**Target surface energy of PbS (rock salt): determination of the thickness of a film with (110) faces**

At which thickness of a film with (110) faces does the surface energy of PbS (rock salt) reach 0.67 J/m², within 0.01 J/m²? Calculations with PET-OMAD-S in UPET answer this. The accessible settings are limited to 6.3, 10.4, 14.6 and 18.8 Å.

At 18.8 Å, the first result is 0.47 J/m². The first run sat at one end of the settings and fell short of the target. Only one side is left to search, so 14.6 Å comes next, with 0.50 J/m². Right direction, too short a step. The next run, further on at 6.3 Å, gives 0.67 J/m². The target 0.67 J/m² is met within the tolerance, which ends the search after three runs.